To find the pressure at which CoPt2RuSi4 (Pm) has a change in volume per atom of −0.7 % (within 0.1 %), I did a series of r2SCAN runs with VASP. The set-up only allows runs at 1.5, 3, 4.5 and 6 GPa, so I can't check any intermediate values.

Starting at 6 GPa, I obtained −2.7 %. The first run used a setting at one end of the range, and its result was too low. That leaves only the settings on one side, so I tried 3 GPa next, which gave −1.4 %. A linear estimate from the last two points puts the target at roughly 1.4 GPa, so the next run was at 1.5 GPa, the closest available setting, giving −0.7 %. That falls within the tolerance, so no further runs were needed.

Below is a summary of each run mentioned above, kept in the order I ran them.

| pressure (GPa) | change in volume (%) |
|---|---|
| 6 | −2.7 |
| 3 | −1.4 |
| 1.5 | −0.7 |